## Finding the biaxial strain in the (001) plane that gives TaMnAlRu (F-43m) a target density

Problem: find the biaxial strain in the (001) plane for which the density of TaMnAlRu (F-43m) is 10.70 g/cm³, within 0.01 g/cm³. Method: calculations with PET-OMat-S, carried out in UPET 0.3.1. We are restricted to runs at -1.5, -1, -0.5 and 0 %.

Starting at -1 %, we obtain 10.75 g/cm³. The value so far is too high. Since stretching a crystal usually lowers its density, the next setting to try is 0 %, which gives 10.65 g/cm³. A straight line through the last two runs reaches the target at about -0.50 %. The nearest available setting is -0.5 %, which gives 10.70 g/cm³. This meets the target of 10.70 g/cm³ within the tolerance, and the search ends.

Every calculation mentioned above appears in the table below, listed in the order it was run.

```
strain (%),density (g/cm³)
-1,10.75
0,10.65
-0.5,10.70
```